### Screening crystals that contain molybdenum by their formation energy

The task is to find, among 15 crystals that contain molybdenum, a crystal whose formation energy is −0.5349 eV/atom, allowing a deviation of 0.0500 eV/atom. We calculate the candidates one after another with LDA in SIESTA.

Before we begin, it is helpful to see the mean nearest-neighbour distance of each candidate. The values in the table come from earlier calculations.

```
candidate            mean nearest-neighbour distance (Å)
NbMo3Se5S3 (Pm)                                     2.45
WMo2N3 (P-3m1)                                      2.15
WMoO6 (P4cc)                                        1.82
MoSn2 (P6_222)                                      2.87
NbMo2Ge6 (C222)                                     2.62
Ta2Co9Mo (R3m)                                      2.43
TiMoN (R3m)                                         2.06
WMoSe4 (Pm)                                         2.54
Mo4Te5S3 (Pm)                                       2.52
W2Mo2Te6SeS (Pm)                                    2.59
W3Mo (Cu3Au type)                                   2.80
WMo2 (P-3m1)                                        2.70
HfCo2MoSi2 (Pmn2_1)                                 2.36
MoP (Pnma)                                          2.44
CaMo6S8 (R-3)                                       2.41
```

Within crystals that contain molybdenum, earlier results show that the formation energy is mostly higher when the mean nearest-neighbour distance is larger. This observation guides the choice that follows.

For the first run we choose NbMo2Ge6, and obtain −0.2397 eV/atom. This is too high, so we next choose a crystal with a smaller mean nearest-neighbour distance: Mo4Te5S3, whose mean nearest-neighbour distance is 2.52 Å. It gives −0.5429 eV/atom. With this result we have found the crystal we were looking for, and no further candidates need to be examined.